Our question concerns Zn3Cd3Te5S (Cm): what biaxial strain in the (001) plane brings its volume per atom to 28.87 Å³, give or take 0.03 Å³? To find out, we run PET-OMAD-S calculations in UPET 0.3.1. For this task, the runs have been set up at -1.5, -1, -0.5 and 0 % and at no other settings.

A first run at 0 % gives a value of 29.27 Å³.

Since the value is too high and stretching a crystal usually gives it more volume, there is no need to test settings on the other side. The next run, at -1 %, produces 28.89 Å³.

This meets the target of 28.87 Å³ within the tolerance, and the search is complete.